Which of 11 crystals that contain gallium has a band gap of 0.9 eV, within 0.1 eV? The band gap is calculated with PBEsol in FLEUR, one candidate at a time. Structures had been relaxed with LDA before these calculations. The mean atomic mass of each candidate is already known:

```
candidate    structure  mean atomic mass (u)
GaInAg2Te4        Fmm2                113.84
GaB2SbAs2         P3m1                 60.49
ScGaIn2O6           R3                 44.03
Ba2GaInO4F2     I4/mmm                 56.12
Ga2O3             R-3c                 37.49
GaBi         NiAs type                139.35
YGaBiN3           P3m1                 68.27
Ti3Ga3In2        P-6m2                 72.80
Hf3Ga3In2        P-6m2                121.78
GaAgTe2          I-42d                108.20
AlGaO3             R3c                 28.94
```

Among crystals that contain gallium, those with a higher mean atomic mass have mostly had a smaller band gap in earlier results, and the choice of candidates follows this. The first candidate is GaB2SbAs2, with a band gap of 0.2 eV. To bring the value up, ScGaIn2O6 with a lower mean atomic mass (44.03 u) is calculated next: 2.6 eV. A linear estimate from the last two results places the target near a mean atomic mass of 55.69 u. The closest remaining candidate is Ba2GaInO4F2, at 56.12 u, giving 1.5 eV. Mean atomic mass of the wanted crystal, as inferred from the results and the search rule: between 56.12 u and 60.49 u. No untried candidate lies in this range, so the search stops here. The closest value, 1.5 eV, belongs to Ba2GaInO4F2.